At which biaxial strain in the (001) plane does the minimum direct gap of Ba2BiSbO6 (Fm-3m) come to 3.368 eV, to within 0.008 eV? We answer this question with r2SCAN calculations in GPAW 26.7.0. The admissible settings for a run are -1.2, 0, +1.2 and +2.4 %. No other values can be treated.

At +1.2 %, the initial run gives 3.312 eV. The value falls short of the target, but one run does not tell us which way to proceed. We therefore try 0 %, which gives 3.371 eV. The result is within the tolerance, so the target of 3.368 eV is met and no further runs are needed. An interpolation between the runs places the exact value 3.368 eV at roughly +0.06 %.